Here the biaxial strain in the (100) plane is varied until the calculated mean nearest-neighbour distance of Hf2GeSnO8 (Immm) lies within 0.0007 Å of 1.9641 Å. All runs use r2SCAN in the unnamed code. No runs can be made between the listed settings, which are -0.5, 0, +0.5 and +1 %.

The search begins at 0 %, where the calculation gives 1.9688 Å.

It is known that stretching a crystal usually moves its atoms apart. With the value so far too high, the workflow continues on the side this indicates and calculates -0.5 %, which yields 1.9642 Å.

This meets the target within the allowed tolerance, and the search ends with two runs in total.